Which of 9 crystals of space group Pmm2 has a longitudinal speed of sound of 4.4 km/s, within 0.1 km/s? Longitudinal speed of sound is calculated one candidate at a time with PBE in SIESTA. Earlier calculations give the volume per atom of each candidate:

| candidate | volume per atom (Å³) |
|---|---|
| LaZrHf2 | 25.5 |
| Zn2Hg2Te3S | 29.6 |
| ZnCdSeS | 25.0 |
| AlInSbP | 28.2 |
| RbLaSeO | 32.3 |
| LuZrHf2 | 23.8 |
| SrCdPCl | 26.5 |
| CaCdPCl | 23.8 |
| NaZn2TlF6 | 14.2 |

Earlier results for crystals of space group Pmm2 show that those with a larger volume per atom mostly have a lower longitudinal speed of sound. This guides the choice.

Beginning with RbLaSeO, the result is 3.3 km/s. The value lies below the target, and a candidate with a smaller volume per atom is taken: LuZrHf2 (23.8 Å³), which gives 3.9 km/s. That is too low, so the next candidate has a smaller volume per atom: NaZn2TlF6, with 14.2 Å³. It gives 4.4 km/s. This is the crystal sought, found after three runs.